We look for the biaxial strain in the (001) plane at which SnO2 (rutile) has a volume per atom of 11.81 Å³ (to within 0.02 Å³), using AM05+SOC in VASP 6.6.1. Runs can be performed at -3, -2, -1 and 0 %, but not at any intermediate setting.

The first calculation, at 0 %, yields 12.24 Å³. The value we have is too high, and stretching a crystal usually gives it more volume. This places the next run at -1 %, which returns 12.09 Å³. Fitting a straight line to the last two runs gives about -2.9 %. Running at -3 %, the nearest setting, yields 11.80 Å³. This lies within the tolerance, which completes the search.